# Finding the share of As replaced by P at which GaAs (zinc blende) reaches a set volume per atom

Using PBE+D3(BJ) in GPAW, runs at several settings of share of As replaced by P are made until the volume per atom of GaAs (zinc blende) lies within 0.100 Å³ of 22.927 Å³. Results can be obtained for 0, 25, 50, 75 and 100 %, and for no other settings.

Starting at 50 %, the result is 21.867 Å³.

Too low so far. A second run at 75 %, needed to see the direction, gives 21.251 Å³.

A straight line through the last two runs reaches the target at about 7 %. The nearest available setting is 0 %, which gives 23.170 Å³.

The target lies between the results at 0 % and 50 %, so 25 %, between the two, comes next and gives 22.506 Å³.

As the target of 22.927 Å³ sits between the results of the neighbouring settings 0 % and 25 % and neither is within the tolerance, no setting fits. 0 % is the closer of the two, at 23.170 Å³. Drawing a straight line between the two results, the target would be met at about 9 %.